Target for this search: a band gap of 0.8 eV, within 0.1 eV, among 13 crystals that contain indium. Candidates are calculated in turn with PW91 in VASP. The crystal structures used here had been relaxed beforehand with PBEsol. The table gives the known mean atomic mass of every candidate.

| candidate | structure | mean atomic mass (u) |
|---|---|---|
| AlIn3N4 | C2/m | 53.4 |
| YInN2 | P4/mmm | 57.9 |
| InTlAs2 | P4/mmm | 117.3 |
| ScInN2 | P3m1 | 46.9 |
| InMo4Se8 | F-43m | 87.0 |
| K2LiInCl6 | P4/mmm | 41.3 |
| ScInN2 | R-3m | 46.9 |
| ScAl4InN6 | Cm | 29.3 |
| AlInO3 | R32 | 38.0 |
| In4Ag3Sb | Pm | 113.1 |
| Al2GaIn4As7 | C2 | 79.1 |
| AlIn5Ni3 | P3m1 | 86.4 |
| GaInSbAs | R3m | 95.3 |

Guiding the choice is a rule from earlier results for crystals that contain indium: as mean atomic mass rises, band gap mostly falls.

1. For the first candidate, InTlAs2, the band gap comes out at 0.0 eV.
2. Since the result is too low, GaInSbAs is chosen next for its lower mean atomic mass of 95.3 u, and it gives 0.0 eV.
3. The value lies below the target. A candidate with a lower mean atomic mass is needed. Al2GaIn4As7, at 79.1 u, gives 0.4 eV.
4. Next, YInN2 is chosen, since its mean atomic mass of 57.9 u lies nearest to the 62.9 u given by a straight line through the last two results. It gives 0.0 eV.
5. Against the rule of thumb, YInN2 lands further from the target, which shows that mean atomic mass alone does not decide. The search continues. Since the result is too low, AlInO3 is chosen next for its lower mean atomic mass of 38.0 u, and it gives 2.6 eV.
6. From the last two results, a straight line points to a mean atomic mass of about 51.8 u. Closest to that is AlIn3N4, with 53.4 u, which gives 0.8 eV.

Here the result is within the tolerance around the target 0.8 eV, so this is the crystal sought.